The aim is to find the biaxial strain in the (0001) plane at which the volume per atom of AlGa5As6 (R3) reaches 23.012 Å³, within 0.090 Å³. This is determined by calculations with r2SCAN in the unnamed plane-wave code. Calculations are available only at the following settings: 0, +1.2, +2.4 and +3.6 %.

At 0 %, the first run yields 22.776 Å³. It is known that stretching a crystal usually gives it more volume. As the value was too low, the search moved to +2.4 %, and the result was 23.692 Å³.

Since the results at 0 % and +2.4 % bracket the target, a run is made at +1.2 %, which lies between them. It gives 23.230 Å³. Neither 0 % nor +1.2 % gives a result within the tolerance of the target value, although the target of 23.012 Å³ lies between their results and no setting lies between them. The best available result is 23.230 Å³, at +1.2 %. By linear interpolation, the target would be reached near +0.6 %.